## Finding the biaxial strain in the (0001) plane that gives AlInSn2O6 (R3) the effective electron mass we want

You wanted to know at which biaxial strain in the (0001) plane AlInSn2O6 (R3) has an effective electron mass of 1.43 mₑ, to within 0.01 mₑ. I ran PBEsol in VASP at several settings to find out. Keep in mind that the calculations can only be done at -1, -0.5, 0, +0.5 and +1 %.

The run at 0 % came first, with 1.32 mₑ. Since the value was too low and a single run gives no direction, I tried -0.5 % next and got 1.34 mₑ. Still short of the target after a step the right way, I tried -1 %, which gave 1.43 mₑ. This lands close enough to the target of 1.43 mₑ, and the search ended after three runs.